**Crystals of four elements screened for a given minimum direct gap**

Calculations with AK13 in VASP were run one candidate at a time to find which of 10 crystals of four elements had a minimum direct gap of 0.791 eV, within 0.090 eV. The geometries came from an earlier relaxation with PBEsol. For all candidates, the mean atomic mass was available in advance, as listed in the following table.

\begin{tabular}{lrr}
\hline
candidate & structure & mean atomic mass (u) \\
\hline
BiSbTe2Se2 & Cm & 124 \\
GaCd2AgTe4 & I-42m & 114 \\
Al2InBN4 & P3m1 & 29 \\
Ba2HfTiO6 & Fm-3m & 60 \\
ScAl2InN4 & P3m1 & 34 \\
Ca2GaAgTe4 & I-42m & 96 \\
In2Cu2Te3S & C2 & 96 \\
YAl2InN4 & P3m1 & 39 \\
Ba2TiSnO6 & Fm-3m & 54 \\
Ba2TiPbO6 & Fm-3m & 63 \\
\hline
\end{tabular}

The choice of the next candidate followed earlier results for crystals of four elements, in which a higher mean atomic mass was mostly accompanied by a smaller minimum direct gap.

The calculation for the first candidate, Ba2TiSnO6, gave 3.351 eV.

Because the last result was too high, BiSbTe2Se2, with a higher mean atomic mass of 124 u, was calculated next and gave 0.850 eV.

At 0.850 eV, the result for BiSbTe2Se2 met the target of 0.791 eV, and the search was complete after two runs.